The aim was to find the strain along [001] under uniaxial stress at which the minimum direct gap of WN2 (Fd-3m) reached 0.626 eV, within 0.004 eV. This was done with PBEsol calculations in GPAW. The calculations were restricted to the settings 0, +1.5, +3 and +4.5 %, and no other values were accessible.

A first run was made at 0 % and gave 0.678 eV. Since the first run was at the limit of the range and gave too high a value, every remaining candidate lay on one side of it. The following run used +3 % and returned 0.628 eV. Since this fell within the tolerance, the search stopped after two runs.